A screen of films with (11-20) faces for a chosen electron affinity

To find which of 11 films with (11-20) faces reaches an electron affinity of 4.6 eV within 0.1 eV, the candidates are calculated in turn with PBE in GPAW 26.7.0.

Previous calculations have determined the band gap of each candidate. These values are collected in the table below.

```
candidate         crystal structure   film  band gap (eV)
GaAlAs2(11-20)                  R3m  6.1 Å          0.356
SiSnC2(11-20)                P6_3mc  6.7 Å          0.595
BP(11-20)                      R-3m  8.1 Å          0.342
MnCdTe2(11-20)                P-3m1  4.2 Å          0.447
AlInSbAs(11-20)                 R3m  8.7 Å          0.919
AlGaInSb3(11-20)               P3m1  4.5 Å          1.164
AlIn2AsP2(11-20)               P3m1  8.3 Å          1.399
CdTe(11-20)                wurtzite  9.4 Å          1.571
ZnSiBi2(11-20)                  R3m  4.5 Å          0.456
AlGa2SbP2(11-20)               P3m1  6.1 Å          0.314
CdPbTe2(11-20)                 R-3m  4.5 Å          1.057
```

In earlier results for films with (11-20) faces, the electron affinity mostly falls as the band gap rises, so that a larger band gap goes with a smaller electron affinity. The candidates are chosen accordingly.

For the first candidate, CdPbTe2(11-20), the calculation gives 3.9 eV. Since the value is too low, a candidate with a smaller band gap is chosen next. This is AlGa2SbP2(11-20), whose band gap is 0.314 eV, and its result is 4.7 eV. That meets the target of 4.6 eV within the tolerance, and the search stops after two runs.